To identify which of 16 films with (100) faces had an ionisation energy of 6.92 eV within 0.20 eV, the candidates were calculated individually with HSE06 in the unnamed plane-wave code. Before these calculations, the structures were relaxed with PBEsol.

The table below gives the band gap of every candidate, as known from previous calculations.

| candidate | crystal structure | film | band gap (eV) |
|---|---|---|---|
| KLaHf2O6(100) | I-42m | 11.4 Å | 5.272 |
| CdCu2SiTe4(100) | I-42m | 15.2 Å | 1.102 |
| Sr2Ca2Bi2O(100) | Imm2 | 9.6 Å | 0.608 |
| Cs2NbCuSe4(100) | Fddd | 5.7 Å | 1.226 |
| Ca4As2O(100) | I4/mmm | 4.5 Å | 1.462 |
| Na3VO4(100) | I-42m | 12.5 Å | 3.873 |
| Sn2Pb3Te4Se(100) | I4mm | 8.9 Å | 0.822 |
| AlGaInSb3(100) | Imm2 | 11.1 Å | 1.068 |
| PbO2(100) | Pbcn | 5.1 Å | 1.672 |
| SrCaTi2O6(100) | I-42m | 5.4 Å | 4.919 |
| MgTaNbO6(100) | P-42_1m | 9.5 Å | 4.388 |
| In2CuAgS4(100) | I-4 | 8.4 Å | 1.594 |
| Cs3Rb3IBr2Cl3(100) | Cmm2 | 8.7 Å | 4.668 |
| Ba2Cu2O3(100) | – | 13 Å, Ba at the surface | 3.270 |
| YSc2InN4(100) | I-4m2 | 11.6 Å | 1.959 |
| Y2O3(100) | C2/m | 18.2 Å | 4.815 |

Earlier results for films with (100) faces showed that those with a larger band gap mostly had a higher ionisation energy, and this guided the choice of candidates.

Sn2Pb3Te4Se(100) was calculated first, and its ionisation energy was found to be 4.74 eV.

The value lay below the target, so the search moved to a larger band gap. For Ba2Cu2O3(100), with 3.270 eV, the calculation gave 4.47 eV.

Against the expected tendency, Ba2Cu2O3(100) gave a value further from the target, so the band gap could not account for everything. Being too low, the result led to the choice of KLaHf2O6(100), a crystal with a larger band gap of 5.272 eV, which yielded 6.86 eV.

The value agreed with the target of 6.92 eV, so this crystal was taken as the one sought.